### Biaxial strain in its plane at which Hf2TaSe4S2 (single layer) attains the wanted mean nearest-neighbour distance

Sought is the biaxial strain in its plane at which Hf2TaSe4S2 (single layer) has a mean nearest-neighbour distance of 2.5697 Å, within 0.0007 Å. Calculations with PET-MAD-S 1.6 in UPET are used. Only -0.75, 0, +0.75 and +1.5 % are supported as settings for new runs.

The calculation at -0.75 % yields 2.5651 Å. It is known that stretching a crystal usually moves its atoms apart. With the current value too low, +0.75 % was therefore chosen next, and 2.5745 Å was obtained. A straight line through the last two runs reaches the target at about -0.02 %. The nearest available setting is 0 %, which gives 2.5698 Å. With this, 2.5697 Å is matched within the tolerance after three runs, and the search is closed.